**Tuning the lattice parameter a of Si7Ge8Sn (F-43m) by share of Ge replaced by C**

At what share of Ge replaced by C does Si7Ge8Sn (F-43m) have a lattice parameter a of 11.1998 Å, within 0.1000 Å? Calculations with LDA in the unnamed plane-wave code answer this. Runs exist for 0, 12.5, 87.5 and 100 % only.

Starting at 100 % yields 8.8307 Å.
Too low a value at the very first setting, which lies at one end of the range, leaves settings on one side only. Of these, 87.5 % is tried next and gives 9.1233 Å.
A further step in the same direction, to 12.5 %, returns 10.8486 Å.
The direction was right but the step too small. At 0 %, further on, the result is 11.1329 Å.
At 0 %, with 11.1329 Å, the target of 11.1998 Å is met. The search took four runs.